The aim is to find the biaxial strain in the (0001) plane at which Zr4Al2CN (P-3m1) has a density of 5.497 g/cm³, within 0.010 g/cm³. Method: PBEsol in VASP. Runs are possible only at the following settings: -1.2, 0, +1.2 and +2.4 %.

A run at 0 % yields 5.579 g/cm³.

The value so far is too high. Since stretching a crystal usually lowers its density, the next setting is +1.2 %. It gives 5.495 g/cm³.

This meets the target of 5.497 g/cm³ within the tolerance, and the search ends after two runs.